The search covers 15 crystals of space group Fmmm. Target: a volume per atom of 27.385 Å³, within 0.700 Å³. Each run is one r2SCAN calculation in GPAW for one candidate. The mean atomic mass is already known for each candidate. The table lists it.

| candidate | mean atomic mass (u) |
|---|---|
| Cs2Pd2PtSe4 | 110 |
| Sc2PCl | 39 |
| Al2TeS | 53 |
| FeCoB | 42 |
| Cs2PdPt2Se4 | 120 |
| Cs2Pd3Se4 | 100 |
| Pb2TeS | 144 |
| Ti4Si3Ge | 44 |
| HfTi7Si8 | 46 |
| Nb3Al7Ru2 | 56 |
| GaInTeS | 86 |
| GaInTeSe | 98 |
| In2TeSe | 109 |
| FePtB | 87 |
| Ga2TeS | 75 |

In crystals of space group Fmmm, mean atomic mass and volume per atom mostly rise together: a higher mean atomic mass goes with a larger volume per atom. Earlier results show this, and we use it here.

First candidate: Ga2TeS. Result: 25.308 Å³. Since the result is too low, we choose a crystal with a higher mean atomic mass. This is GaInTeS, at 86 u. Its result is 27.518 Å³. So the search ends with this crystal, close enough to 27.385 Å³.